Sought: a crystal, out of 13 crystals that contain calcium, whose maximum zone-centre phonon frequency without LO shift is within 20 cm⁻¹ of 124 cm⁻¹. Method: PET-OMat-S. Program: UPET. One candidate per run.

Table: volume per atom of the candidates, from earlier calculations.

```
candidate,volume per atom (Å³)
Ca2Ag2TeC (P-6m2),22.963
Ca2MgNiO6 (P4/mmm),11.587
CaZn3Cd2O6 (P3m1),14.802
Ca4Mn2In2O11 (P4/mmm),12.854
CaCuAs (P6_3/mmc),20.178
Ca3LaPb8 (P-4m2),34.688
Ca3Te2Se (P-6m2),30.968
CaLiBi (P4/nmm),26.878
CaCoNiAs2 (I-4m2),16.613
CaLuScTe2Se2 (P2/m),29.713
Ca2NiH4 (Cmmm),12.554
CaMgTa2N4 (I-4m2),11.196
Ca3GeAs (Pm-3m),33.408
```

Earlier results for crystals that contain calcium show that those with a larger volume per atom mostly have a lower maximum zone-centre phonon frequency without LO shift. This guides the choice of candidates. First, Ca3GeAs is calculated, giving 302 cm⁻¹. The value is above the target. The next candidate, Ca3LaPb8, has a larger volume per atom (34.688 Å³) and gives 125 cm⁻¹. This crystal satisfies the tolerance for the target value 124 cm⁻¹, which ends the search after two runs.